Volume per atom of Si9Ge5 (R3m) as a function of biaxial strain in the (10-10) plane

This search uses Tersoff in LAMMPS to find out at which biaxial strain in the (10-10) plane the volume per atom of Si9Ge5 (R3m) comes to 20.45 Å³, within 0.09 Å³. The available settings are limited to -3, -1.5, 0, +1.5 and +3 %.

First up is 0 %, giving 20.91 Å³.
The value so far is too high. Since stretching a crystal usually gives it more volume, the next run uses -1.5 %, which gives 20.48 Å³.
This is close enough to 20.45 Å³, and the search ends.